Calculations with PET-OMat-S in UPET are used to find, among 10 crystals of space group P6_3/mcm that contain tin, a crystal with a formation energy of −0.605 eV/atom, within 0.010 eV/atom. The candidates are treated one at a time.

Previous calculations have established the mean nearest-neighbour distance of each candidate. The table below presents these values.

```
candidate  mean nearest-neighbour distance (Å)
Zr5Sn3                                   2.920
Hf5CoSn3                                 2.778
La5Sn3                                   3.313
Lu5Sn3                                   3.052
Hf5GaSn3                                 2.850
Sc5Sn3                                   2.933
Th5Sn3                                   3.217
Mn5Sn3                                   2.664
Hf5CuSn3                                 2.813
Zr5CuSn3                                 2.849
```

The choice of candidates draws on earlier results for crystals of space group P6_3/mcm that contain tin, which indicate that a larger mean nearest-neighbour distance mostly goes together with a lower formation energy.

As the first candidate, Hf5CuSn3 is calculated, yielding a formation energy of −0.389 eV/atom. This value is too high, so a crystal with a larger mean nearest-neighbour distance is considered next: Sc5Sn3, whose mean nearest-neighbour distance is 2.933 Å. It gives −0.692 eV/atom. A straight line through the last two results places the target at a mean nearest-neighbour distance of about 2.899 Å. Of the remaining candidates, Zr5Sn3 comes nearest, with 2.920 Å, and it gives −0.574 eV/atom. The guiding rule, applied to the results gathered so far, confines the mean nearest-neighbour distance of the wanted crystal to the range from 2.920 Å to 2.933 Å. No candidate that remains untried lies in that range, and the search accordingly concludes after three runs. Of the crystals examined, Zr5Sn3 came closest, with −0.574 eV/atom.